The question is which of 11 crystals of space group R3m has a formation energy of −0.399 eV/atom, within 0.050 eV/atom. We calculate the formation energy one candidate at a time with PET-MAD-S 1.6+D3(BJ) in UPET.

The mean atomic mass of each candidate is already known and is listed below.

| candidate | mean atomic mass (u) |
|---|---|
| BaSiN2 | 48 |
| Mg4Te3Se | 70 |
| MoTeSe | 101 |
| SnPbAsP | 108 |
| SnPbBiP | 141 |
| GaInTe2 | 110 |
| SnPbSbP | 120 |
| MgZn4Se2S3 | 54 |
| CsLaNF | 76 |
| Zn7Se3S4 | 59 |
| ZnCdAsI | 95 |

Among crystals of space group R3m, those with a higher mean atomic mass mostly have a higher formation energy as well, judging by earlier results. That shapes which candidate we try. For the first candidate, BaSiN2, the formation energy is −0.457 eV/atom. Since the value is too low, we try MgZn4Se2S3, which has a higher mean atomic mass of 54 u. Result: −1.093 eV/atom. Against the rule of thumb, MgZn4Se2S3 ends up further from the target. Mean atomic mass is only part of the picture, so the search goes on. Since the value is too low, we try ZnCdAsI, which has a higher mean atomic mass of 95 u. Result: −0.368 eV/atom. So this is the one, and the search ends here.